Looking through crystals that contain lanthanum for the required formation energy

I have 12 crystals that contain lanthanum to choose from, and I want one with a formation energy of −3.21 eV/atom within 0.09 eV/atom. I compute the formation energy for one candidate at a time, with RPA@r2SCAN in VASP. All structures were relaxed beforehand with r2SCAN, and I kept them fixed for the calculations reported here. The following table lists the known mean atomic mass for each candidate.

| candidate | structure | mean atomic mass (u) |
|---|---|---|
| La2ScAlO6 | R-3 | 44.6 |
| La2MgSiO6 | R-3 | 42.6 |
| La2HSeSF | P3m1 | 68.1 |
| La2MgTiO6 | R-3 | 44.6 |
| LaAlO3 | R-3c | 42.8 |
| LaO2 | I4/mmm | 57.0 |
| LaN | P6_3/mmc | 76.5 |
| La2AlInO6 | R-3 | 51.6 |
| La2MgGeO6 | R-3 | 47.1 |
| La2TaN3O | Immm | 73.8 |
| LaAgO3 | cubic perovskite | 59.0 |
| LaN2 | I4/mmm | 55.6 |

For crystals that contain lanthanum, the formation energy is mostly higher where the mean atomic mass is higher, according to earlier results. This guided my choice.

The first candidate is LaAlO3, with a formation energy of −3.64 eV/atom. The value is too low. So the next pick is La2MgGeO6, whose mean atomic mass is higher, at 47.1 u. It gives −3.13 eV/atom. This meets the target: La2MgGeO6 gives −3.13 eV/atom, after two runs in total.